Our question is simple to state: what pressure brings the Debye temperature of BeSe (zinc blende) to 471 K, to within 1 K? Calculations with PBEsol in Quantum ESPRESSO will tell us. Runs are available at 0, 4, 8 and 12 GPa and at no other settings.

To begin, we try 0 GPa. The result is 453 K. The value from the first run, made at the end of the range, is too low. The remaining settings all lie on one side, so 4 GPa comes next. It yields 463 K. The straight line through our last two points crosses the target near 7.2 GPa. Running at 8 GPa, the closest setting, gives 471 K. That result is close enough to 471 K, and we can stop.